Tuning the in-plane stress of V3WTe7Se (Pm) by biaxial strain in the (001) plane

This section determines, by rev-vdW-DF2 calculations in VASP 6.6.1, the biaxial strain in the (001) plane for which the in-plane stress of V3WTe7Se (Pm) is 1.24 GPa, within 0.10 GPa. The setting can take only the values -1, -0.5, +0.5 and +1 %, and no others are available for calculation.

At −1 %, the first run yields −1.32 GPa. At this stage the result was too low. It is known that more stretching needs more tensile stress. Accordingly, the search moved to +0.5 %, where the calculated value was 0.60 GPa.

A straight line through the last two runs reaches the target at about +1.00 %. The nearest available setting, +1 %, gives 1.25 GPa. This result lies within the tolerance, and the search ended.